# Tuning the lattice parameter a of Ta (bcc) through the pressure

We want to find the pressure at which the lattice parameter a of Ta (bcc) reaches 3.29 Å, within 0.01 Å. To answer this, we run PBE calculations in Quantum ESPRESSO 7.5. The settings open to us are limited to 0, 5, 10 and 20 GPa, so only these can be considered.

We start with 0 GPa and obtain 3.32 Å. We know that pressure usually shortens the lattice parameters. With the current value too high, this points to 5 GPa as the next setting, and the run there gives 3.29 Å. That lies close enough to the target of 3.29 Å, and the search is complete after two runs.